At which biaxial strain in the (0001) plane does the density of B3Sb2P (P3m1) reach 5.48 g/cm³, within 0.01 g/cm³? PBEsol calculations in VASP 6.6.1 answer this. The set of possible settings consists of -1, 0, +1 and +2 % and nothing in between.

The first run, at 0 %, gives 5.38 g/cm³.

We know that stretching a crystal usually lowers its density. With the current value too low, this points to -1 %, which yields 5.48 g/cm³. That is close enough to the target 5.48 g/cm³, and the search ends. It takes two runs in total.